## Biaxial strain in its plane as a control parameter for the band gap of Bi2Se3 (single layer)

At which biaxial strain in its plane does Bi2Se3 (single layer) reach a band gap of 0.689 eV, within 0.010 eV? We determine this by PBE calculations with VASP 6.6.1. No settings other than 0, +1, +2 and +3 % can be used for a run.

We begin with +3 %, which yields 0.615 eV. Because the opening run was made at an extreme setting and already gave a value that is too low, the search can only move in one direction. We continue with +1 %, which yields 0.776 eV. From a linear estimate through the two most recent runs, the target should lie at about +2.1 %. The next run is at +2 %, the nearest available setting, and gives 0.693 eV. That meets the target of 0.689 eV: at +2 % the result is 0.693 eV. The search took three runs.